### Pressure required for a target lattice parameter a in Al2O3 (R-3c)

For Al2O3 (R-3c), the pressure is sought at which the lattice parameter a equals 4.716 Å to within 0.005 Å. The runs are done with PET-MAD-S 1.6+D3(BJ) in UPET. Runs are available only at 0, 2, 4 and 8 GPa.

The search starts at 0 GPa, which gives 4.751 Å. So far the value was too high. The next setting, 2 GPa, lies on the side indicated by the fact that pressure usually shortens the lattice parameters. Its result was 4.738 Å. By a straight line through the two latest values, the target lies at about 5.4 GPa. At 4 GPa, the nearest setting, the result is 4.727 Å. Continuing in the same direction, the next run at 8 GPa gives 4.704 Å. Settings 4 GPa and 8 GPa are neighbours, and the target of 4.716 Å lies between their results. Neither result falls within the tolerance. The closest is 4 GPa, with 4.727 Å. A linear interpolation between the two reaches the target at about 5.9 GPa.